# Films with (10-10) faces: screening by surface energy

Target surface energy: 0.836 J/m², within 0.090 J/m². Candidates: 12 films with (10-10) faces. Calculated one by one, PET-OMAD-S, UPET. Mean nearest-neighbour distance of the candidates, from earlier calculations:

```
candidate        crystal structure    film  mean nearest-neighbour distance (Å)
Pd2Si(10-10)                 P-62m  11.2 Å                                2.420
AuPd2Te6(10-10)              P-31m  12.3 Å                                2.647
NiAgSn2(10-10)               P-3m1   7.2 Å                                2.567
WTeO6(10-10)                   R-3   7.3 Å                                1.839
Na3Bi(10-10)              P6_3/mmc   9.4 Å                                3.024
ZrHf(10-10)                   R-3m   3.6 Å                                2.930
Nb2C(10-10)              CdI2 type  10.9 Å                                2.148
RhB(10-10)               NiAs type   5.8 Å                                2.024
MoN(10-10)                P6_3/mmc   7.4 Å                                2.099
TiNbC2(10-10)                 R-3m   5.4 Å                                2.017
HfN(10-10)               NiAs type   8.2 Å                                2.192
HgTe(10-10)                 P3_121  14.3 Å                                2.741
```

We pick using a trend seen before in films with (10-10) faces. Those with a larger mean nearest-neighbour distance mostly have a lower surface energy. The trend is not assumed beyond films with (10-10) faces.

Started with Na3Bi(10-10). Got 0.570 J/m².

This is below the target, so a crystal with a smaller mean nearest-neighbour distance is next: HgTe(10-10), with 2.741 Å. It gives 0.254 J/m².

HgTe(10-10) does not follow the rule. Other factors besides mean nearest-neighbour distance matter. Going on. Under target, so smaller mean nearest-neighbour distance next. Candidate NiAgSn2(10-10), mean nearest-neighbour distance 2.567 Å. Result: 0.877 J/m².

This is the crystal we were looking for. The search ends.